Finding the strain along [100] under uniaxial stress at which TaNO (C2/m) has the desired density

Calculations with MACE-MPA-0, run in MACE 0.3.16, are used to find the strain along [100] under uniaxial stress that gives TaNO (C2/m) a density of 8.47 g/cm³ within 0.01 g/cm³. The runs are restricted to the settings -1.6, -0.8, 0, +0.8 and +1.6 %. Intermediate values cannot be computed.

The first run, at 0 %, gives 8.42 g/cm³. As stretching a crystal usually lowers its density, and the present result is too low, the setting -1.6 % lies on the appropriate side. Its run gives 8.47 g/cm³. This value meets the tolerance, and no further runs are needed.